**Screening crystals of space group P2/m by longitudinal speed of sound**

The task: find, among 11 crystals of space group P2/m, a crystal whose longitudinal speed of sound is 3.14 km/s, within 0.10 km/s. Each candidate gets its own PET-OMat-S calculation in UPET 0.3.1. We already know the volume per atom of each candidate from previous calculations. The values are as follows.

```
candidate   volume per atom (Å³)
AlCo3Cu                    11.63
TaW7                       16.38
CoNi2Pt3                   13.36
Zr6HfVN8                   11.73
Mg3Zn3N4                   12.44
CuAu3Sn4                   22.79
TaNb2C3                    11.36
CoPdRu2Si8                 14.91
Y2ScInN4                   13.51
Y4Sc3GaN8                  12.96
ScInN2                     12.29
```

Earlier results for crystals of space group P2/m show that those with a larger volume per atom mostly have a lower longitudinal speed of sound. We use this to guide the choice.

1. We begin the search with TaW7 and obtain 4.90 km/s.
2. We need a lower value, so we choose CuAu3Sn4, with a larger volume per atom of 22.79 Å³. Its result is 3.16 km/s.

So this is the crystal we want. The search takes two runs in total.